**Searching crystals that contain silicon for a target minimum direct gap**

Among 13 crystals that contain silicon, we look for a minimum direct gap of 5.251 eV within 0.200 eV. Candidates are run one after another with PBEsol in CP2K. Before these calculations, the crystal structures were relaxed with PBE. The candidates and their known mean atomic masses are as follows.

```
candidate,structure,mean atomic mass (u)
ZrSi2GeO8,I-4,29.00
SiO2,P2_1,20.03
SiO2,I4_1/amd,20.03
LuTaSi2O8,I-4,45.01
HfTi2Si3C6,Cm,35.88
TiSiO4,P-6m2,23.32
SiGe5N8,I-4,35.95
Si7SnC8,R3m,25.71
CrSi2,P6_222,36.06
Hf4SiGeSn2O16,Pmmm,54.50
Si5PbN8,Pm,32.83
SiO2,rutile,20.03
Mg2SiGeO6,R3,24.53
```

Guiding the search is a trend seen earlier in crystals that contain silicon, whose members with a higher mean atomic mass mostly show a smaller minimum direct gap.

1. Starting from Mg2SiGeO6, the calculated minimum direct gap is 4.367 eV.
2. Below target, so we choose a lower mean atomic mass. SiO2 (P2_1) (20.03 u) gives 5.383 eV.

The search is therefore over: this crystal meets 5.251 eV.